**Finding the strain along [100] under uniaxial stress that gives ZrTa2C3 (I4/mmm) a desired density**

This section seeks the strain along [100] under uniaxial stress at which ZrTa2C3 (I4/mmm) attains a density of 11.786 g/cm³, to within 0.010 g/cm³, using PBEsol as implemented in VASP. Calculations are available only at -2.4, -1.2, 0, +1.2 and +2.4 %, so the answer can be given only in terms of these settings.

The search begins at +2.4 %, where the calculation yields 11.652 g/cm³.

The present value is too low. Given that stretching a crystal usually lowers its density, the appropriate step is towards 0 %, and the run at that setting returned 11.793 g/cm³. With this value inside the tolerance, the search is complete, having taken two runs in total.